Target entropy at 298 K within crystals that contain lead

Goal: find which of 13 crystals that contain lead has an entropy at 298 K of 25.9 J/(K·mol of atoms), within 0.9 J/(K·mol of atoms). The entropy at 298 K is calculated for one candidate at a time with PET-OMAD-S in UPET 0.3.1. Mean nearest-neighbour distance of each candidate, from earlier calculations:

| candidate | mean nearest-neighbour distance (Å) |
|---|---|
| PbTiO3 (P4mm) | 1.9951 |
| BaPb3F8 (Pm-3m) | 2.5725 |
| MgPb2S3 (P-3m1) | 2.7865 |
| PbClF (P4/nmm) | 2.7036 |
| Sc3PbB (Pm-3m) | 2.5059 |
| YPbS2 (P4/mmm) | 2.8404 |
| PtPb (NiAs type) | 2.7883 |
| CdPb2Se3 (P-3m1) | 2.9350 |
| SnPb2S3 (P-3m1) | 2.9070 |
| SnPbSe2 (R-3m) | 2.9978 |
| Ba3PbF8 (Pm-3m) | 2.6083 |
| PbTe (rock salt) | 3.2202 |
| SnPbTe2 (R-3m) | 3.1649 |

In crystals that contain lead, mean nearest-neighbour distance is a useful guide, since earlier results mostly pair a larger mean nearest-neighbour distance with a higher entropy at 298 K.

A first calculation for PbClF gives 40.0 J/(K·mol of atoms). Since the value is too high, PbTiO3 is tried next for its smaller mean nearest-neighbour distance of 1.9951 Å. It gives 25.4 J/(K·mol of atoms). Found after two runs: this crystal is within the tolerance of the target value.